The goal is to find which of 13 crystals of space group I-42d has a volume per atom of 23.5 Å³, within 0.6 Å³. The volume per atom is calculated with HSE06 in VASP 6.6.1, one candidate at a time. The following table gives the mean atomic mass of each candidate, which is already known.

```
candidate,mean atomic mass (u)
CaPbP2,77.3
CdGeP2,61.7
CdPbP2,95.4
ZnBeO2,26.6
CdSiP2,50.6
ZnCN2,26.4
CdSnSb2,118.7
SnO2,50.2
ZnSiSb2,84.2
AlInP2,50.9
Ga2GeSe,72.8
SiO2,20.0
GeO2,34.9
```

We use a trend to guide the search. For crystals of space group I-42d, earlier results link a higher mean atomic mass to a larger volume per atom in most cases.

1. For the first run, I chose AlInP2. Its calculated volume per atom is 22.8 Å³.
2. The result falls short of the target. The next crystal needs a higher mean atomic mass. CdGeP2 fits this with 61.7 u. Its result is 22.5 Å³.
3. For CdGeP2, the value went further from the target. This does not fit the rule of thumb. The mean atomic mass alone does not decide the result. I continued the search. Since the value is too low, the search moves to a higher mean atomic mass. The next candidate is Ga2GeSe, with 72.8 u. It gives 24.0 Å³.

The result lies within the tolerance. This crystal is the answer, found after three runs.